Which of 12 crystals of space group P2_1 has a shear modulus of 89.97 GPa, within 3.00 GPa? The candidates are calculated one by one with r2SCAN in the unnamed code.

The following table lists the volume per atom of the candidates, taken from earlier calculations.

| candidate | volume per atom (Å³) |
|---|---|
| Mn2SiGe | 12.647 |
| Zr2TeSO2 | 17.202 |
| NiRuSi2 | 11.996 |
| Co2SiGe | 11.252 |
| Ru2SiGe | 13.665 |
| ZrSiN2O | 15.686 |
| SiSn | 24.214 |
| SiGeN2O | 12.810 |
| YNbO4 | 11.987 |
| HfSiN2O | 15.493 |
| Re2SiGe | 14.134 |
| GeSn | 25.916 |

Within crystals of space group P2_1, earlier results show a lower shear modulus mostly accompanying a larger volume per atom, which guides the selection.

A first calculation for SiSn yields 41.55 GPa. This is too low, so a crystal with a smaller volume per atom is taken next: HfSiN2O, whose volume per atom is 15.493 Å³. It gives 44.78 GPa. With the value too low, Co2SiGe is chosen next for its smaller volume per atom of 11.252 Å³. Its result is 106.20 GPa. A straight line through the last two results puts the target at a volume per atom of about 12.373 Å³. Of the remaining candidates, Mn2SiGe comes nearest (12.647 Å³), and it gives 91.32 GPa. The result matches the target of 89.97 GPa, so this is the crystal that was looked for.